We look for the pressure that brings the mean nearest-neighbour distance of AlGaBN3 (Cm) to 1.683 Å, within 0.003 Å, using r2SCAN+D3(BJ) calculations in VASP. The accessible settings are limited to 0, 4, 8 and 16 GPa.

The first run, at 16 GPa, gives 1.673 Å.

The result so far is too low. As pressure usually brings the atoms closer together, the search moves to 8 GPa, which yields 1.689 Å. No setting meets the target. 8 GPa and 16 GPa are neighbours whose results bracket 1.683 Å, but neither lies within the tolerance. The closer is 8 GPa, with 1.689 Å. A straight line between the two reaches 1.683 Å at about 11.0 GPa.